The shear strain between [110] and [001] is varied until the calculated minimum direct gap of GaAs (zinc blende) comes within 0.01 eV of 0.97 eV. All runs use r2SCAN+D3(BJ) in GPAW 26.7.0. Runs are restricted to the settings 0, +0.75, +1.5 and +2.25 %.

At 0 %, the first run yields 1.08 eV. At the limit of the range the value obtained was higher than required. The search therefore moves inward to +1.5 %, for which the calculation gives 1.01 eV. The straight line through the two most recent points crosses the target at about +2.36 %. A run at +2.25 %, the nearest available setting, gives 0.97 eV. As this is within the tolerance of the target value, no further runs were made. The search required three runs.